Which of 13 films that contain nickel has a maximum atomic spin moment of 3.721 μB, within 0.080 μB? To find out, the maximum atomic spin moment is calculated with PBE in SIESTA for one candidate at a time. The table below lists the density of states near the Fermi level of each candidate, as known from earlier calculations.

| candidate | crystal structure | film | DOS within 0.2 eV of the Fermi level (states/eV per atom) |
|---|---|---|---|
| MnNi2Ge2(001) | Cmcm | 9.9 Å | 0.614 |
| FeNi2Pt(11-20) | P-6m2 | 7.9 Å | 1.102 |
| MnCo2Ni(110) | Pmm2 | 8.2 Å | 1.192 |
| Fe2Ni(110) | I4/mmm | 3.5 Å | 1.142 |
| Fe5Ni7Ru2(001) | – | 9 Å, Ru at the surface | 1.224 |
| MnFeNi2(101) | – | 8 Å, Mn at the surface | 0.847 |
| FeNiPt(100) | Imm2 | 5.4 Å | 1.096 |
| Ni2Rh3(100) | C2/m | 7.5 Å | 1.817 |
| CoNi2Pd(010) | C2/m | 7.8 Å | 1.387 |
| CoNi2CuRu(001) | – | 12 Å, Ru at the surface | 1.303 |
| Fe4Ni(110) | I4/m | 13.5 Å | 0.997 |
| Fe2NiPt3(001) | P2/m | 19.8 Å | 1.012 |
| FeNi2(100) | I4/mmm | 5.0 Å | 1.358 |

For films that contain nickel, earlier results indicate that the maximum atomic spin moment is mostly smaller where the density of states near the Fermi level is higher. The choice of candidates follows this trend.

Starting with FeNiPt(100), we obtain a maximum atomic spin moment of 3.252 μB.

Since the value is too low, we choose Fe2NiPt3(001), which has a lower density of states near the Fermi level of 1.012 states/eV per atom. The calculation yields 3.185 μB.

For Fe2NiPt3(001) the value has moved the wrong way, although the density of states near the Fermi level suggested otherwise. This is a reminder that the density of states near the Fermi level is only a rough guide, and the search continues. To raise the value, the next candidate is MnFeNi2(101), with a lower density of states near the Fermi level, namely 0.847 states/eV per atom. Its result is 3.647 μB.

This is close enough to the target of 3.721 μB, so this is the crystal we set out to find.